## Adjusting the biaxial strain in the (100) plane to set the minimum direct gap of GaCuSeS (Cc)

We want to find the biaxial strain in the (100) plane at which GaCuSeS (Cc) has a minimum direct gap of 1.85 eV, give or take 0.02 eV. The runs use B3LYP in VASP. The crystal structures had been relaxed with PBE before these calculations. For this question the available settings are -2.4, -1.2, 0, +1.2 and +2.4 %. Intermediate values cannot be run.

The first run, at 0 %, gives 1.76 eV. Too low so far. We need a second point to see the trend, and a run at -1.2 % gives 1.85 eV. That is close enough to the target of 1.85 eV, and the search stops after two runs.